### Identifying a crystal with a specified surface energy among films that contain antimony

The task is to identify, among 12 films that contain antimony, one with a surface energy of 0.573 J/m² within 0.030 J/m². Calculations with SevenNet-l3i5 in SevenNet are carried out for one candidate at a time. The table below records the mean nearest-neighbour distance of the candidates, taken from earlier calculations.

```
candidate          crystal structure    film  mean nearest-neighbour distance (Å)
In3Sb2As(11-20)                 P3m1   9.0 Å                                2.775
Mn2BiSb(11-20)                 P-6m2   4.2 Å                                2.663
CrSb(11-20)                NiAs type   4.0 Å                                2.684
MnNiSb(110)             half-Heusler   8.3 Å                                2.546
Al3SbAs2(100)                   Imm2   8.3 Å                                2.504
GaIn2SbAs2(11-20)               P3m1   4.4 Å                                2.597
In6SbAs3P2(10-10)               P31m  12.9 Å                                2.623
KAg2SbTe4(100)                 I-42m  11.0 Å                                2.850
SnSb(001)                  rock salt  12.2 Å                                2.978
Ga3SbAs2(010)                   Imm2   6.3 Å                                2.514
CoSb2O6(100)                P4_2/mnm   9.3 Å                                1.989
Al2Ga3Sb4P(100)                 Imm2   4.2 Å                                2.549
```

For films that contain antimony, a larger mean nearest-neighbour distance has mostly been accompanied by a lower surface energy in earlier results. This relation is used to direct the search.

The first candidate is In6SbAs3P2(10-10), whose surface energy comes out as 0.462 J/m². The last result is too low, so a crystal with a smaller mean nearest-neighbour distance was taken next: Al2Ga3Sb4P(100), with a mean nearest-neighbour distance of 2.549 Å. It gave 0.427 J/m². The result for Al2Ga3Sb4P(100) moved away from the target, contrary to the rule of thumb, which indicates that mean nearest-neighbour distance is not the only factor. The search continues. As the value is too low, the search moved to a smaller mean nearest-neighbour distance, taking Ga3SbAs2(010) (2.514 Å). The outcome was 0.586 J/m². This crystal is therefore the one sought, and the search is concluded after three runs.